For Nb2CN (R-3m), the question is which biaxial strain in the (10-10) plane yields a Fermi velocity of 7.18 ×10⁵ m/s within 0.01 ×10⁵ m/s. Calculations with PBE, carried out in FLEUR, provide the answer. The geometries were taken from an earlier relaxation with PBEsol. It should be kept in mind that the calculations were restricted to -1.5, -0.75, 0, +0.75 and +1.5 %.

A first calculation at 0 % gives a value of 7.24 ×10⁵ m/s.

The value lies above the target. Since one run alone cannot show the direction, we try +0.75 % next and obtain 7.18 ×10⁵ m/s.

The target is reached at +0.75 %, where the value is 7.18 ×10⁵ m/s.